Runs with PBE in Quantum ESPRESSO are used to find the pressure at which K2AgSbCl6 (Fm-3m) reaches a band gap of 1.07 eV. A deviation of up to 0.01 eV is accepted. Structure relaxation was done separately, with PBEsol. Calculations can be done for 0, 1, 2 and 4 GPa and for no other setting.

First run: at 0 GPa, the value is 1.17 eV. The first run sat at the edge of the available settings. Its value came out too high. All remaining candidates lie on one side, and 2 GPa is next. It yields 1.05 eV. Since the target falls between the results at 0 GPa and 2 GPa, 1 GPa comes next. There the value is 1.11 eV. No setting meets the target. The results for the neighbours 1 GPa and 2 GPa bracket 1.07 eV, but both miss the tolerance. The nearest is 2 GPa, at 1.05 eV. Linear interpolation puts the target near 1.7 GPa.